The pressure at which the volume per atom of SiAsCl (Ima2) attains 23.925 Å³, to within 0.100 Å³, is to be determined. For this purpose, calculations are carried out with PBE+D3(BJ) using CP2K. The settings open to calculation are restricted to 0, 0.5, 1 and 1.5 GPa.

A first calculation is made at 0 GPa, giving 26.443 Å³. Because the current result is too high and pressure lowers the volume per atom, the search proceeds to 1 GPa. The value found there is 24.668 Å³. A linear estimate from the last two runs places the target at about 1.42 GPa. The run is therefore made at 1.5 GPa, the nearest available setting, and yields 23.899 Å³. The tolerance is thereby met, and no further runs are needed.